To find which of 11 crystals that contain carbon has an elastic constant C44 of 92.01 GPa within 6.00 GPa, candidates are calculated singly with PBEsol in the unnamed plane-wave code.

Below is the formation energy of each candidate, taken from earlier calculations.

| candidate | formation energy (eV/atom) |
|---|---|
| Hf2NbCN2 (P3m1) | -1.445 |
| WGeC2 (P-4m2) | 0.714 |
| NbMoSiC (P-6m2) | -0.436 |
| In4C3 (R-3m) | 0.975 |
| TiNbCN (P4mm) | -1.187 |
| AlWC2 (P3m1) | 0.354 |
| Ti2AsC (R-3m) | -0.893 |
| AlRuWC (P-6m2) | 0.037 |
| TiZnCo6C2 (P4/mmm) | -0.207 |
| Si7GeC8 (P3m1) | -0.188 |
| WSiC2 (R3m) | 0.298 |

For crystals that contain carbon, earlier results link the formation energy to the elastic constant C44: where the formation energy is higher, the elastic constant C44 is mostly lower. The choice of candidates follows this. First, TiNbCN is calculated: 158.54 GPa. Too high, so the search moves to a higher formation energy. TiZnCo6C2, with -0.207 eV/atom, gives 93.29 GPa. The crystal matches the target of 92.01 GPa. The search ends after two runs.